Target: band gap of 2.626 eV for LaCuS2 (P2_1/c), within 0.020 eV. Setting to vary: pressure. Calculations with B3LYP in VASP 6.6.1. Structures were relaxed beforehand with a different method, PBEsol. Settings are limited to 0, 4, 8 and 16 GPa. Other values cannot be run.

Run 1, at 0 GPa, gives 2.699 eV. The first run used the setting at one end of the range. Its value was too high. Only settings on one side are left, so 4 GPa is next. It gives 2.636 eV. That is within the tolerance. We stop here.